Which share of Se replaced by S gives Al2GaInSe6 (Pm) a density of 4.33 g/cm³? The tolerance is 0.07 g/cm³. Runs with PBEsol in VASP settle this. Each run must use one of the settings 0, 16.7, 66.7, 83.3 and 100 %.

Starting at 100 % gives a value of 3.15 g/cm³. The opening run used the extreme setting at one end. Its value lay below the target. The remaining candidates all lie on one side of it. Of these, 66.7 % comes next. It yields 3.65 g/cm³.

A straight line through the last two runs reaches the target at about 21 %. The nearest available setting is 16.7 %. It gives 4.37 g/cm³. The tolerance is met. The search is complete after three runs.

Table of runs, in order of calculation:

```
share replaced (%),density (g/cm³)
100,3.15
66.7,3.65
16.7,4.37
```